At which biaxial strain in its plane does HfS2 (single layer) have an ionisation energy of 6.81 eV, to within 0.01 eV? Calculations with PBE in CP2K 2026.2 are used to answer this. The available settings are 0, +0.75, +1.5 and +2.25 %, and runs at settings in between are not possible.

A first run at 0 % comes out at 6.67 eV. Too low at the extreme setting means the remaining settings are all on one side. The next run uses +1.5 % and returns 6.79 eV. That step went the right way but not far enough, so the next run is at +2.25 %. It gives 6.84 eV. At this point the search stops with no setting inside the tolerance. For the neighbours +1.5 % and +2.25 % the results enclose 6.81 eV, and the nearer one is +1.5 %, with 6.79 eV. Drawing a straight line between the two results gives about +1.80 % for the target.